Matching a target ionisation energy within a set of single layers

The search covers 9 single layers. Target: an ionisation energy of 7.3 eV, within 0.1 eV. Each run is one PBE0@PBE calculation in GPAW for one candidate. The atomic positions and cells were first relaxed with r2SCAN+D3(BJ).

From earlier calculations, the band gap of each candidate is known:

```
candidate	band gap (eV)
InSe	3.0
GaSe	3.6
AlSe	3.0
AlCl3	7.9
BiClO	4.5
HfSe2	2.1
WMoS4	3.0
CdI2	4.1
AuBr	3.7
```

Earlier results for single layers show that a larger band gap mostly goes with a higher ionisation energy. This guides the choice.

The search begins with InSe, which gives 6.1 eV. Below the target. Next candidate: BiClO, with a larger band gap of 4.5 eV. Result: 8.5 eV. From a straight line through the two most recent points, a band gap of about 3.8 eV is expected to meet the target. Among those left, AuBr (3.7 eV) is nearest, and its result is 6.2 eV. A straight line through the last two results puts the target at a band gap of about 4.1 eV. Of the remaining candidates, CdI2 comes nearest (4.1 eV). It gives 7.3 eV. That matches the target. The search stops here.